Among 11 films that contain indium, I searched for one with an ionisation energy of 5.404 eV, within 0.040 eV. The calculations used LDA in SIESTA, one candidate per run.

I looked up the band gap for each candidate in earlier calculations. The table below lists them.

```
candidate             crystal structure                    film  band gap (eV)
GaInBiSb(11-20)                     R3m                   9.1 Å            0.5
InCuTe2(110)                      I-42d                   4.4 Å            1.0
InAs(11-20)                    wurtzite                   4.3 Å            1.7
GaInSb2(11-20)                     P3m1                   6.7 Å            0.5
Al2Ga2In2Sb3As3(100)                  –  8 Å, Sb at the surface            0.4
InAlN2(110)                       I-42d                   4.9 Å            0.8
Al2Ga2InP5(100)                    Imm2                   7.8 Å            1.0
In3As2N(11-20)                     P3m1                   6.0 Å            0.3
ScInN2(11-20)                      P3m1                   5.3 Å            0.9
AlGaInAs3(100)                        –  8 Å, As at the surface            1.0
InSb(110)                             –  9 Å, Sb at the surface            0.8
```

I went by a trend seen in earlier results for films that contain indium. Those with a larger band gap mostly have a higher ionisation energy. ScInN2(11-20) came first. Its ionisation energy is 4.552 eV. Too low, so I picked InAs(11-20), whose band gap is larger at 1.7 eV. Its result is 5.413 eV. So this is the crystal that meets 5.404 eV.